**Which biaxial strain in the (010) plane yields the wanted effective hole mass for W3MoS8 (Imm2)**

At what biaxial strain in the (010) plane does W3MoS8 (Imm2) have an effective hole mass of 0.572 mₑ, within 0.007 mₑ? r2SCAN runs in VASP are used to find out. Before these calculations, all structures had been relaxed with PBE+D3(BJ). The available settings are -2, -1, 0, +1 and +2 %, and nothing in between can be run.

The first run, at 0 %, gives 0.629 mₑ. That is too high. One run cannot show which way to go, so a second one follows at −2 %. It gives 0.713 mₑ.

A straight line through the last two runs reaches the target near +1.4 %. The nearest available setting is +1 %, which gives 0.596 mₑ. By a linear estimate, the target lies near +1.6 %. The next run uses the nearest setting, +2 %, and returns 0.569 mₑ. Here the search ends, since the result is within the tolerance.